### TiN (rock salt): biaxial strain in the (110) plane required for a target density

Runs with PBEsol in VASP are used to locate the biaxial strain in the (110) plane at which the density of TiN (rock salt) equals 5.29 g/cm³, within 0.01 g/cm³. Settings that can be run are limited to 0, +1, +2 and +3 %.

First run at 0 %: 5.52 g/cm³. The value is too high. Stretching a crystal usually lowers its density, so the search moves to +2 %, which gives 5.37 g/cm³. From a linear estimate through the last two points, the target lies at about +3.1 %. The nearest setting available is +3 %, which gives 5.30 g/cm³. That meets the target 5.29 g/cm³ within tolerance. Search stopped after three runs.